At which biaxial strain in the (0001) plane does the minimum direct gap of SnSeS (P3m1) come to 1.299 eV, within 0.010 eV? Calculations with LDA, performed in GPAW 26.7.0, are used to answer this. Only the following settings can be evaluated: -1.5, -0.75, 0, +0.75 and +1.5 %.

An initial run is made at 0 % and gives 1.099 eV. This is below the target. As a single run does not show in which direction to move, a second run is made at +0.75 %. It gives 0.902 eV. A linear estimate from the last two runs places the target near −0.76 %. The run is therefore made at −0.75 %, the closest available setting, and gives 1.297 eV. The result is close enough to the target, and the search stops after three runs.

The table below lists each run described above, in the order performed.

```
strain (%)  minimum direct gap (eV)
0                             1.099
0.75                          0.902
−0.75                         1.297
```